I tried to determine the biaxial strain in the (010) plane at which Zn2CdTe2Se (Cm) reaches a density of 5.34 g/cm³, allowing a deviation of 0.02 g/cm³. All runs were done with PET-OMat-S in UPET 0.3.1. Runs were possible only at -2.4, -1.2, 0, +1.2 and +2.4 %, so I had to choose from these values.

For a starting point I chose +2.4 %. This gave 5.25 g/cm³. The value so far was too low. Since stretching a crystal usually lowers its density, I moved to 0 %, which gave 5.41 g/cm³.

A linear estimate from the last two runs put the target at about +1.1 %. I could not use that value exactly, so I ran +1.2 % instead and obtained 5.33 g/cm³. That is close enough to the target of 5.34 g/cm³, and the search ended after three runs.